We calculate the maximum zone-centre phonon frequency without LO shift of 12 crystals of two elements one by one with MACE-MPA-0 in MACE until one reaches 218.00 cm⁻¹ within 10.00 cm⁻¹.

Earlier calculations provide the mean nearest-neighbour distance of each candidate, listed below.

```
candidate,structure,mean nearest-neighbour distance (Å)
TaB2,P6_3/mmc,1.9594
AlCu,P4/mmm,2.6250
ZrSi,Cmmm,2.7228
Ni3Au,Cu3Au type,2.6170
TiSi2,Fddd,2.5434
In2Ni,I4/mcm,2.7364
NiF2,P4_2/mnm,2.0171
V7Co,I4/mmm,2.5483
AgMo,CsCl type,2.8109
Al2Mo,I4/mmm,2.7049
Al5Co,R-3c,2.7119
Ni3S2,R32,2.2342
```

The choice follows a trend from earlier results for crystals of two elements: where the mean nearest-neighbour distance is larger, the maximum zone-centre phonon frequency without LO shift is mostly lower.

The first candidate is NiF2, and its maximum zone-centre phonon frequency without LO shift comes out at 468.85 cm⁻¹. Too high. We therefore turn to TiSi2, whose mean nearest-neighbour distance is larger at 2.5434 Å, and obtain 374.84 cm⁻¹. We are above the target and move to a larger mean nearest-neighbour distance: AgMo, at 2.8109 Å, yields 175.16 cm⁻¹. The linear estimate through the last two points is a mean nearest-neighbour distance of 2.7535 Å. The nearest candidate still open is In2Ni, with 2.7364 Å. The result is 190.30 cm⁻¹. A linear estimate from the last two results suggests a mean nearest-neighbour distance of roughly 2.6001 Å. The closest remaining candidate is Ni3Au, with 2.6170 Å, whose calculation yielded 224.79 cm⁻¹. With this result the crystal matches 218.00 cm⁻¹, and the search stops after five runs.